H4CN2O (P2_12_12): setting the lattice parameter b by varying the pressure

The aim is to find the pressure that brings the lattice parameter b of H4CN2O (P2_12_12) to 7.116 Å, with a tolerance of 0.020 Å. Runs were done with rVV10 in the unnamed plane-wave code. Apart from 0, 0.5, 1 and 2 GPa, no settings are accessible to the runs.

A first calculation was made at 0 GPa, giving 6.898 Å.

0.5 GPa was taken next, giving 7.122 Å. This follows because the first run, made at an extreme setting, was too low, so only settings on one side were left.

The target of 7.116 Å is thus met within tolerance, and the search stops here.

An interpolation between the calculated points places exactly 7.116 Å at roughly 0.487 GPa.